**Locating the thickness of a film with (001) faces that sets the work function of ZrSi2 (Cmcm)**

We searched for the thickness of a film with (001) faces at which the work function of ZrSi2 (Cmcm) equals 4.19 eV to within 0.01 eV. All runs used PBE as implemented in Quantum ESPRESSO 7.5. No setting other than 3.7, 5.5, 7.4 and 9.2 Å is accessible to the calculations.

We started at 7.4 Å and obtained 4.29 eV. The value was too high, but one run cannot show the direction. We therefore ran a second calculation at 9.2 Å and obtained 4.30 eV. The last run moved away from the target, so we went to the opposite side, at 5.5 Å. This gave 4.28 eV. A further step in the same direction, to 3.7 Å, gave 4.19 eV. This lies within the tolerance of the target value. No further runs are needed.

All runs are collected in the following table in chronological order.

| thickness (Å) | work function (eV) |
|---|---|
| 7.4 | 4.29 |
| 9.2 | 4.30 |
| 5.5 | 4.28 |
| 3.7 | 4.19 |